This search looked for a crystal among 10 crystals that contain aluminium with a volume per atom of 12.15 Å³, within 0.30 Å³. The volume per atom was computed one candidate at a time, with PBE in Quantum ESPRESSO.

Before the search began, the mean atomic mass of each candidate was known. It is given below.

```
candidate	structure	mean atomic mass (u)
VAl2	P6/mmm	35.0
Al2Cu3Ru3	R-3m	68.5
Al3Mo5	I4/mcm	70.1
ScAl2InN4	P3m1	33.7
CsSrAl7Ge	P4mm	48.2
Al3Ga2BN6	P3m1	26.3
TaAlN2	P-3m1	59.0
AlGaO3	R32	28.9
Al2InBN4	P3m1	29.5
Ta6AlSb	Pm-3	154.3
```

The choice was guided by earlier results for crystals that contain aluminium, in which a higher mean atomic mass was mostly found together with a larger volume per atom.

For the first candidate, TaAlN2, the volume per atom was 9.78 Å³.

Since the result was below the target, I moved to a higher mean atomic mass and took Al3Mo5 (70.1 u). This gave 15.43 Å³.

The last two results, joined by a straight line, pointed to a mean atomic mass of about 63.7 u. The next candidate was therefore Al2Cu3Ru3, with 68.5 u, and it gave 13.48 Å³.

The search was stopped because no untried candidate had a mean atomic mass between 59.0 u and 68.5 u, which was the range where the results and the search rule placed the wanted crystal. The nearest value found was 13.48 Å³, for Al2Cu3Ru3.